We want the biaxial strain in the (001) plane that brings the density of SiGe4Sn3 (P-43m) to 5.006 g/cm³, to within 0.007 g/cm³. Calculations with PBE in GPAW are used to find it. Runs are limited to -0.8, 0, +0.8 and +1.6 %, and no other setting can be chosen.

The search begins with a run at 0 %, which gives 5.056 g/cm³. The next run uses +1.6 %. It was chosen because the value so far is too high and because stretching a crystal usually lowers its density. The result is 4.964 g/cm³. Drawing a straight line through the last two results, we expect the target near +0.87 %. We run the closest available setting, +0.8 %, and get 5.009 g/cm³. The result is within the tolerance, which ends the search.

The table below lists every run described above, in the order in which it was made.

| strain (%) | density (g/cm³) |
|---|---|
| 0 | 5.056 |
| 1.6 | 4.964 |
| 0.8 | 5.009 |